The aim was to find the biaxial strain in the plane normal to [001] for which the band gap of BN (wurtzite) equals 5.30 eV to within 0.02 eV. To this end, PBE calculations were run with the unnamed code. The accessible settings are restricted to -1.24, 0, +0.32, +0.83, +2.49 and +4.46 %, and no runs are possible at any other value.

A first calculation was made at −1.24 %, yielding 5.12 eV.

A value below the target was obtained in the first run, which used a setting at one end of the range. The search is therefore continued on the one remaining side, with +0.83 %. The result is 5.29 eV. The target of 5.30 eV is thus met within the tolerance, and the search is ended after two runs.